We look for a crystal with a minimum direct gap of 3.79 eV, within 0.09 eV, among 9 crystals of space group Cmcm. Candidates are calculated one at a time with PBE0@PBE, using GPAW 26.7.0. Before these calculations, the structures were relaxed with rev-vdW-DF2.

Below is a table of the candidates and their known mean atomic mass.

```json
[
  {"candidate": "AlGaBN3", "mean atomic mass (u)": 24.92},
  {"candidate": "PbSe", "mean atomic mass (u)": 143.09},
  {"candidate": "InI", "mean atomic mass (u)": 120.86},
  {"candidate": "Ge3SO6", "mean atomic mass (u)": 34.59},
  {"candidate": "Pb3SeO6", "mean atomic mass (u)": 79.66},
  {"candidate": "AlInBN3", "mean atomic mass (u)": 32.44},
  {"candidate": "Pb3SO6", "mean atomic mass (u)": 74.97},
  {"candidate": "InBr", "mean atomic mass (u)": 97.36},
  {"candidate": "Pb3TeO6", "mean atomic mass (u)": 84.52}
]
```

Among crystals of space group Cmcm, a higher mean atomic mass has mostly gone together with a smaller minimum direct gap in earlier results, and the search uses this to choose the next candidate.

We start with PbSe, which gives 1.72 eV. The result is below the target. We therefore move to a crystal with a lower mean atomic mass, namely Pb3SeO6 (79.66 u), which gives 3.75 eV. This is the crystal the search was looking for.